A target maximum atomic spin moment among crystals of space group P4/mmm

We screen 9 crystals of space group P4/mmm for a maximum atomic spin moment of 1.68 μB, with a tolerance of 0.20 μB. Each calculation uses PBE+U in VASP 6.6.1 and treats a single candidate. The table gives the volume per atom of the candidates, taken from earlier calculations.

| candidate | volume per atom (Å³) |
|---|---|
| K3Mn2ZnF9 | 15.05 |
| Gd2In8Fe | 24.07 |
| Cs2MnZnF6 | 16.41 |
| KYV2O7 | 13.15 |
| EuPd2As2 | 20.35 |
| Eu2In8Ni | 25.23 |
| Eu2In6RhPb2 | 26.73 |
| Eu2CoAu8 | 22.53 |
| Ca2CrRuO6 | 11.76 |

Previous results on crystals of space group P4/mmm indicate that the maximum atomic spin moment is mostly larger where the volume per atom is larger. The search relies on this trend.

1. The search begins with Eu2CoAu8. Its maximum atomic spin moment is 6.74 μB.
2. The value lies above the target, so we move to a smaller volume per atom. KYV2O7 has 13.15 Å³ and gives 0.00 μB.
3. The last two results define a straight line. It meets the target at a volume per atom of roughly 15.49 Å³. We take K3Mn2ZnF9 (15.05 Å³), the nearest candidate left, and obtain 4.67 μB.

The search ends without a match. The results so far and the search rule place the wanted crystal at a volume per atom between 13.15 Å³ and 15.05 Å³. No untried candidate has a volume per atom in that range. The closest result was that of KYV2O7, at 0.00 μB.